### Finding the right share of Pt replaced by Pd for a chosen mean nearest-neighbour distance in PtSi (Pnma)

The goal is a mean nearest-neighbour distance of 2.448 Å for PtSi (Pnma), give or take 0.002 Å. The question is what share of Pt replaced by Pd gets there. We use MACE-MPA-0 calculations in MACE 0.3.16 to find out. Runs were possible at a fixed set of settings only. These were 0, 25, 50, 75 and 100 %.

At 25 %, the calculation gives 2.433 Å.

The result is below the target. We need a second point to learn the direction. At 0 %, we get 2.428 Å.

The step took us further from the target. So we turn around and try 50 %. It yields 2.442 Å.

Fitting a straight line to the last two runs gives about 71 %. So the next run is at 75 %. It gives 2.449 Å.

Done. At 75 %, we get 2.449 Å. In total, the search needed four runs.